## The effective electron mass of crystals that contain germanium: locating a crystal with a wanted value

Here it is shown how one of 11 crystals that contain germanium can be found with an effective electron mass within 0.01 mₑ of 0.44 mₑ. Each calculation is made with r2SCAN in VASP and covers a single candidate. For each candidate, the band gap has been calculated before. The values are as follows.

```
candidate  structure  band gap (eV)
CaGeH2O4       I-42d           4.98
HfGe3O8         Cmmm           2.64
MgGeSb2       Pna2_1           0.64
Be2SiGeP4        I-4           1.10
GeSn3O8         Pmmm           1.54
Si2GeN4          R3m           3.15
In4GeP2Te      I-42m           0.30
Si3Ge3N8        R-3m           3.13
HfSiGeO6          P2           5.07
HfGeSO2       P4/mmm           0.80
Si3GeO8           P2           5.14
```

In earlier results for crystals that contain germanium, crystals with a larger band gap mostly showed a larger effective electron mass. Candidates are therefore picked with this trend in mind.

1. The first candidate is GeSn3O8, for which an effective electron mass of 0.21 mₑ is obtained.
2. A larger band gap should bring the value up, so CaGeH2O4 is chosen, with 4.98 eV. Its result is 0.44 mₑ.

This crystal is therefore the one that was looked for, and the search is complete.